This entry records a search for the biaxial strain in the (110) plane at which KTaO3 (cubic perovskite) has a volume per atom of 13.046 Å³, to within 0.030 Å³. All runs use PBEsol in GPAW. No settings other than -2, -1, 0, +1 and +2 % could be computed in this series.

At 0 %, the result was 12.713 Å³. It is known that stretching a crystal usually gives it more volume. As the present value is too low, the search moved to +1 %, which gave 12.882 Å³.

A straight line through the last two runs reaches the target at about +2.0 %. The nearest available setting, +2 %, gave 13.054 Å³. The target is thus met within the tolerance, and the search concludes.